## Finding the pressure at which CsAu (CsCl type) reaches a given lattice parameter a

The question is at which pressure the lattice parameter a of CsAu (CsCl type) reaches 4.1351 Å, within 0.0100 Å. I answered it with r2SCAN calculations in GPAW 26.7.0. The available settings for runs are 0, 1, 2 and 4 GPa, and no others.

Run one, at 0 GPa: 4.2848 Å. The value so far is too high. Since pressure usually shortens the lattice parameters, the next run was 1 GPa, which gave 4.1983 Å. The last two runs give a linear estimate of about 1.7 GPa. The next run is at 2 GPa, the nearest setting, and gives 4.1326 Å. That is close enough to 4.1351 Å, so no further runs are needed.